The aim is to find, among 9 crystals that contain indium, a crystal whose estimated Vickers hardness equals 3.83 GPa to within 0.04 GPa. Candidates are evaluated successively by PBEsol+D3(BJ) calculations with SIESTA.

The bulk modulus of each candidate, known from earlier calculations, is listed below.

| candidate | structure | bulk modulus (GPa) |
|---|---|---|
| InP | wurtzite | 69 |
| InAs | wurtzite | 60 |
| InAs | zinc blende | 61 |
| In3AsPN | Imm2 | 81 |
| In3BP4 | P-43m | 85 |
| InAs | Pa-3 | 61 |
| In2AsP | P-4m2 | 64 |
| In3As2P | Imm2 | 63 |
| InSb | zinc blende | 46 |

For crystals that contain indium, prior data suggest that the bulk modulus and the estimated Vickers hardness rise together: a higher bulk modulus mostly coincides with a higher estimated Vickers hardness. This relation is used to guide the search. Calculation of the estimated Vickers hardness of InSb, the first candidate, gives 3.23 GPa. This result is too low, so a crystal with a higher bulk modulus is chosen next: InAs (wurtzite), with a bulk modulus of 60 GPa. It gives 3.84 GPa. With this result, the desired crystal has been found after two runs in total.